We want the share of V replaced by W at which the Young's modulus of V (bcc) reaches 265.5 GPa, within 10.0 GPa, and we find it with PET-OMAD-S calculations in UPET. The settings we can actually compute are 25, 50, 75 and 100 %, and that is the full list.

The first run, at 25 %, gives 87.7 GPa. Starting at an end of the range, we get a value that is too low. That leaves one direction to search in. 50 % comes next and gives 169.1 GPa.

If we draw a straight line through the last two points, it reaches the target near 80 %. We run the closest available setting, 75 %, and get 265.5 GPa. That falls inside the tolerance around the target, and we are done after three runs.

The table below lists every run from above, in the order we ran them.

| share replaced (%) | Young's modulus (GPa) |
|---|---|
| 25 | 87.7 |
| 50 | 169.1 |
| 75 | 265.5 |